Runs with PBE in VASP 6.6.1 determine at which biaxial strain in the (001) plane the density of TiAlCoPt (Pmmm) equals 9.78 g/cm³, within 0.01 g/cm³. For this question, the workflow performs runs at -2.4, -1.6, -0.8 and 0 % and at no intermediate setting.

Starting at 0 %, the calculation gives 9.70 g/cm³. The current result is too low, and stretching a crystal usually lowers its density. The next run therefore uses -1.6 % and yields 9.86 g/cm³. The last two runs, joined by a straight line, point to roughly -0.80 %. At -0.8 %, the nearest available setting, the result is 9.78 g/cm³. The result matches the target of 9.78 g/cm³ within the tolerance, and the search stops after three runs.